## Tuning the ionisation energy of InS (single layer) by strain along a shortest lattice vector under uniaxial stress

Calculations with r2SCAN, run in GPAW 26.7.0, were set up to find the strain along a shortest lattice vector under uniaxial stress at which the ionisation energy of InS (single layer) reached 6.719 eV, give or take 0.005 eV. The calculations started from structures that had already been relaxed with PBEsol. Only a fixed set of settings was available for the simulations: -2.4, -1.2, 0, +1.2 and +2.4 %.

The search began at 0 %, which gave 6.679 eV. The value was below the target, but one run gave no direction, so the next was made at −1.2 %, giving 6.698 eV. According to a linear estimate from the last two points, the target lay at about −2.5 %. The run at −2.4 %, the nearest setting, gave 6.718 eV. The value was within the tolerance of the target, which ended the search after three runs.